Which of the 8 crystals that contain titanium reaches a formation energy of −0.78 eV/atom, within 0.08 eV/atom, follows from calculations with PBE in CP2K, run for one candidate at a time.

Each candidate already has a calculated mean nearest-neighbour distance from earlier work, listed here:

\begin{tabular}{lr}
\hline
candidate & mean nearest-neighbour distance (Å) \\
\hline
Sr2TiPbO6 (I4/m) & 2.127 \\
TiNbN2 (P4/mmm) & 2.169 \\
HfTi2NbN4 (P2/m) & 2.162 \\
TiTaV2Si8 (C222) & 2.507 \\
RbLaTi2S6 (P4/mmm) & 2.574 \\
TiSi (Pnma) & 2.489 \\
HfTiPb2O6 (Amm2) & 2.032 \\
HfTi2VSi4 (Pmmm) & 2.584 \\
\hline
\end{tabular}

In earlier results for crystals that contain titanium, the formation energy is mostly higher when the mean nearest-neighbour distance is larger. The candidates are chosen with this in mind.

1. The first candidate is HfTi2VSi4. Its formation energy is −0.43 eV/atom.
2. Too high. A candidate with a smaller mean nearest-neighbour distance follows, namely TiSi at 2.489 Å, and yields −0.78 eV/atom.

This crystal is the one the search looks for, so the search stops here.